**Matching a target band gap among crystals of space group I-42m**

The target was a band gap of 0.6 eV, within 0.1 eV, among 12 crystals of space group I-42m. Each candidate was calculated separately with HSE06 in the unnamed plane-wave code. Structural relaxation had been carried out earlier with a different method, r2SCAN.

Each candidate was listed with its mean atomic mass, which was known beforehand.

| candidate | mean atomic mass (u) |
|---|---|
| CdAg2SnTe4 | 119.7 |
| Cu2ZnSnS4 | 54.9 |
| MgAg2SnS4 | 60.9 |
| MgCd2HgS4 | 72.2 |
| ZnAu2SiS4 | 77.0 |
| Cu2PS4 | 40.9 |
| CdCu2SnSe4 | 84.3 |
| Cu3SbSe4 | 78.5 |
| MgAg2SnTe4 | 108.6 |
| Li3PS4 | 22.5 |
| Be2InCuS4 | 40.6 |
| InAgHg2Te4 | 141.8 |

In earlier results for crystals of space group I-42m, those with a higher mean atomic mass had mostly shown a smaller band gap. The candidates were selected on this basis.

First, Cu2ZnSnS4 was calculated, giving 1.2 eV.

The value lay above the target. ZnAu2SiS4, with a higher mean atomic mass of 77.0 u, was calculated next and gave 1.4 eV.

With ZnAu2SiS4, the result went the wrong way despite the rule of thumb, which showed that the mean atomic mass alone did not settle the matter. The search was continued. Since the value was above the target, the search moved to a higher mean atomic mass with MgAg2SnTe4, at 108.6 u, which gave 0.8 eV.

The linear estimate from the last two results pointed to a mean atomic mass of about 119.1 u, and CdAg2SnTe4, whose mean atomic mass was 119.7 u, came closest of the remaining crystals. It gave 0.6 eV.

CdAg2SnTe4 met the target with 0.6 eV, after four runs.